Which of 10 crystals of space group Fm-3m has a band gap of 9.1 eV, within 0.4 eV? The band gap is calculated with HSE06 in VASP, one candidate at a time. The geometries used here were relaxed with PBEsol first.

The following table gives the mean atomic mass, known in advance, for all candidates:

| candidate | mean atomic mass (u) |
|---|---|
| SnAsO3 | 48.33 |
| Ca2ZrHfO6 | 44.59 |
| Cs2NaBiF6 | 61.18 |
| Cs2AgAsCl6 | 66.13 |
| KLaTi2O6 | 36.97 |
| Rb2KAlF6 | 35.10 |
| Cs2NaYF6 | 49.17 |
| Sr2VGaO6 | 39.19 |
| Cs2GeI6 | 122.21 |
| Ba2CuWO6 | 61.80 |

For crystals of space group Fm-3m, mean atomic mass and band gap mostly move in opposite directions in earlier results. A higher mean atomic mass thus points to a smaller band gap. This rule is limited to crystals of space group Fm-3m.

For the first candidate, Ca2ZrHfO6, the band gap is 5.1 eV. The value falls short. A lower mean atomic mass should help, so Rb2KAlF6 (35.10 u) is next. It gives 8.9 eV. This is within the tolerance. The search is complete.